For NaLiTa2O4 (P-3m1), the biaxial strain in the (0001) plane is sought that yields a mean nearest-neighbour distance of 2.180 Å, with a tolerance of 0.001 Å. Answers are obtained from PET-OMat-S calculations carried out with UPET. The set of settings at which runs were possible comprises -0.8, 0, +0.8 and +1.6 % and no others.

The first run, at 0 %, gives 2.171 Å.

The value obtained so far is too low. Since stretching a crystal usually moves its atoms apart, the next run used +0.8 %, which gave 2.180 Å.

The result agrees with the target of 2.180 Å within the tolerance, which concludes the search.